Calculations with PBE, performed in GPAW 26.7.0, were used to establish at which thickness of a film with (111) faces the ionisation energy of BaCl2 (fluorite) came to 7.079 eV within a tolerance of 0.005 eV. Runs were possible only at the following settings: 4.3, 8.5, 12.8 and 17.1 Å.

The search began at 12.8 Å, where the result was 7.103 eV. Being too high, the result called for a second run, since one run alone did not indicate the direction. At 4.3 Å, the value was 7.011 eV. As the target was between the results obtained at 4.3 Å and 12.8 Å, the setting 8.5 Å was tried next, giving 7.078 eV. The value was within the tolerance, so the search concluded after three runs.